## Tuning the mean nearest-neighbour distance of WMoS4 (Pm) by biaxial strain in the (001) plane

The question addressed here is at which biaxial strain in the (001) plane the mean nearest-neighbour distance of WMoS4 (Pm) equals 2.4040 Å to within 0.0007 Å. Calculations with PBE+D3(BJ) in VASP 6.6.1 are used to answer it. The available runs are restricted to the settings -2.4, -1.2, 0, +1.2 and +2.4 %.

Starting at 0 %, the calculation returns 2.4089 Å.

As the current value is too high and stretching a crystal usually moves its atoms apart, the search moves to −1.2 %. The result there is 2.4040 Å.

This lies within the tolerance, and the search is complete after two runs.